For ScAlN2 (R-3m), the question is which biaxial strain in the (11-20) plane brings the maximum zone-centre phonon frequency without LO shift to 656 cm⁻¹, within 2 cm⁻¹. Runs with PET-OMat-S in UPET settle it. Only a discrete set of settings can be examined here, namely -1, 0, +1 and +2 %.

At 0 %, the starting point, the result is 666 cm⁻¹. The value is too high. Since one run alone does not show which way to go, we make a second at -1 %, which gives 678 cm⁻¹. By a linear estimate from the two latest runs the target lies at about +0.8 %, so the next run is made at +1 %, the nearest setting available. It gives 656 cm⁻¹. The result meets the target of 656 cm⁻¹ within the tolerance, which ends the search after three runs.